**Tuning the lattice parameter c of LuYAl2O6 (R32) by pressure**

The question is at which pressure the lattice parameter c of LuYAl2O6 (R32) comes to 12.4459 Å to within 0.0070 Å. It is answered by calculations with r2SCAN in VASP 6.6.1. Only the settings 0, 1.5, 3 and 6 GPa are available for the calculations.

First setting: 3 GPa. Result: 12.5125 Å. At this stage the result is too high, and pressure usually shortens the lattice parameters. Setting 6 GPa is therefore run next. It gives 12.4491 Å. This meets the target of 12.4459 Å within the tolerance, and the search stops here.